Among 15 films with (001) faces, a crystal with a maximum atomic spin moment of 0.876 μB (tolerance 0.100 μB) was sought. Each candidate was calculated in turn with PBEsol in SIESTA. Before these calculations, all structures were relaxed with PBE. Previously calculated densities of states near the Fermi level of the candidates are listed below.

```
candidate,crystal structure,film,DOS within 0.2 eV of the Fermi level (states/eV per atom)
MnO(001),–,"11 Å, Mn at the surface",0.330
Fe2N(001),Pbcn,4.7 Å,1.061
Ni3Pd2(001),Immm,13.5 Å,1.792
CoSe2(001),Pa-3,8.8 Å,0.522
FeGe(001),P2_13,7.0 Å,0.801
Mn3Ni2O5(001),–,"11 Å, Ni at the surface",0.775
AlCo2Ni2Pt(001),–,"13 Å, Al at the surface",1.162
FeCoMo(001),–,"12 Å, Mo at the surface",1.157
AlCo2Cu2(001),I4/mmm,7.3 Å,1.244
Ti3Al2Cu(001),P2/m,20.4 Å,1.049
MnSi(001),P2_13,6.8 Å,0.611
Mn3Co2O5(001),–,"11 Å, Co at the surface",0.721
MnCu5(001),P2/m,6.3 Å,0.458
Co2Ni2PdPt(001),–,"13 Å, Pd at the surface",1.307
Cr3Se4(001),C2/m,11.4 Å,0.402
```

Earlier results for films with (001) faces showed that those with a higher density of states near the Fermi level mostly had a smaller maximum atomic spin moment. This trend was used to choose the next candidate.

1. The initial candidate, FeGe(001), yielded a maximum atomic spin moment of 2.084 μB.
2. To bring the value down, a higher density of states near the Fermi level was needed. FeCoMo(001), at 1.157 states/eV per atom, was calculated and returned 2.533 μB.
3. With FeCoMo(001), the value moved away from the target even though the density of states near the Fermi level suggested otherwise. The search continued with this in mind. To bring the value down, a higher density of states near the Fermi level was needed. Ni3Pd2(001), at 1.792 states/eV per atom, was calculated and returned 0.806 μB.

The requirement was met, and no further crystals were examined.